Using r2SCAN in VASP, the density is calculated for candidates from a set of 13 crystals that contain selenium, one after another, until one reaches 4.772 g/cm³ within 0.200 g/cm³.

The table lists each candidate together with its mean atomic mass, which is already known.

| candidate | mean atomic mass (u) |
|---|---|
| BeSe (zinc blende) | 44.0 |
| SeF4 (P2_12_12_1) | 31.0 |
| Ti3Se4 (P6_3/m) | 65.6 |
| NaGeSe (P4/nmm) | 58.2 |
| WSe (rock salt) | 131.4 |
| SnSe2 (rutile) | 92.2 |
| Li2Se (antifluorite) | 31.0 |
| Mg3CdSe4 (I4/mmm) | 62.7 |
| SiSe (zinc blende) | 53.5 |
| CaSn3Se4 (Pm-3m) | 89.0 |
| PbSe (P4/mmm) | 143.1 |
| LiTlSe2 (P-4m2) | 92.3 |
| SnSe2 (P6_3/mmc) | 92.2 |

Among crystals that contain selenium, a higher mean atomic mass has mostly gone with a higher density in earlier results, and the search makes use of this.

The search begins with SnSe2 (rutile), and the calculation gives 5.506 g/cm³. Because the last result is too high, the search moves to a crystal with a lower mean atomic mass, namely CaSn3Se4 (89.0 u). The result is 5.464 g/cm³. The result lies above the target, so the search turns to Ti3Se4, whose mean atomic mass of 65.6 u is lower. Its calculated value is 5.026 g/cm³. A straight line fitted to the previous two results reaches the target at a mean atomic mass of about 52.0 u. Of those not yet calculated, SiSe (53.5 u) comes nearest and yields 3.096 g/cm³. A straight line through the last two results places the target at a mean atomic mass of about 64.0 u. Of the remaining candidates, Mg3CdSe4 comes nearest, with 62.7 u, and it gives 4.898 g/cm³. With 4.898 g/cm³, Mg3CdSe4 meets the target of 4.772 g/cm³, after five runs in all.